Calculations with LDA in Quantum ESPRESSO are used to find the thickness of a film with (100) faces at which the density of states near the Fermi level of VO2 (P4_2/mnm) equals 0.85 states/eV per atom within 0.02 states/eV per atom. The choice is limited to 4.5, 6.8, 9.1 and 11.3 Å, since calculations are possible at these settings and at no others.

The first run, at 9.1 Å, gives 0.65 states/eV per atom. Since the result is too low and a single run says nothing about direction, 11.3 Å is tried next. The result is 0.64 states/eV per atom. The last step went the wrong way, so 4.5 Å, on the other side, comes next. It gives 0.97 states/eV per atom. The target lies between the results at 4.5 Å and 9.1 Å, so 6.8 Å comes next. It gives 0.85 states/eV per atom. That result is within the tolerance, and the search stops after four runs.